**Tuning the minimum direct gap of PdS (P4_2/m) by pressure**

We search for the pressure that brings the minimum direct gap of PdS (P4_2/m) to 0.383 eV within 0.004 eV, using LAK in VASP. We take the crystal structures as relaxed with r2SCAN and do not relax them again. Runs are available at 0, 3, 6 and 12 GPa and at no other setting.

A first calculation at 12 GPa gives 0.462 eV. The opening run at the edge of the range returns a value above the target. That leaves settings on one side only, and 3 GPa comes next, with a result of 0.403 eV. Drawing a straight line through the last two results places the target near -0.1 GPa. We take 0 GPa, the nearest setting we can use, and obtain 0.382 eV. The value is close enough to the target, so the search concludes after three runs.